The aim is to establish the strain along [001] under uniaxial stress for which the volume per atom of HfCoNiSi2 (I-4m2) lies within 0.010 Å³ of 13.433 Å³. To this end, runs at several settings were made with PBE in VASP 6.6.1. The available settings are restricted to -3, -1.5, 0, +1.5 and +3 %, and no intermediate values can be computed.

The initial run is made at 0 %. It gives 13.526 Å³. The next run uses -3 % and gives 13.431 Å³. This setting was chosen because the value so far was too high, and stretching a crystal usually gives it more volume.

This value lies within the tolerance, so no further runs are needed. Interpolated between the runs, the exact target of 13.433 Å³ lies at approximately -2.94 %.